We search 13 crystals of two elements for a maximum atomic spin moment of 0.82 μB, within 0.09 μB, running r2SCAN+SOC in VASP for one candidate at a time. Before these calculations, the structures were relaxed with PBEsol.

The table below lists the density of states near the Fermi level for each candidate, taken from earlier calculations.

| candidate | structure | DOS within 0.2 eV of the Fermi level (states/eV per atom) |
|---|---|---|
| CoCu5 | C2/m | 0.4 |
| MnSe | NiAs type | 0.5 |
| CoNi | P4/mmm | 0.7 |
| TaFe3 | Cu3Au type | 0.8 |
| CeSi | Pnma | 2.2 |
| CoNi | R-3m | 1.0 |
| CrS | NiAs type | 0.5 |
| Mn3Ge | P6_3/mmc | 0.8 |
| MnB | Cmcm | 0.3 |
| MnS | rock salt | 0.3 |
| CoNi | CsCl type | 1.2 |
| NbFe3 | Cu3Au type | 0.8 |
| MnCo | CsCl type | 0.7 |

Among crystals of two elements, a higher density of states near the Fermi level has mostly gone with a smaller maximum atomic spin moment in earlier results, and this guides which candidate we try.

The calculation for CoNi (P4/mmm), our first candidate, gives a maximum atomic spin moment of 1.93 μB.

The last value is too high. A higher density of states near the Fermi level points to CoNi (CsCl type), at 1.2 states/eV per atom, which gives 1.93 μB.

The value is above the target. A higher density of states near the Fermi level is therefore sought, and CeSi (2.2 states/eV per atom) is calculated next, giving 0.79 μB.

This is the crystal we were looking for, so the search ends here.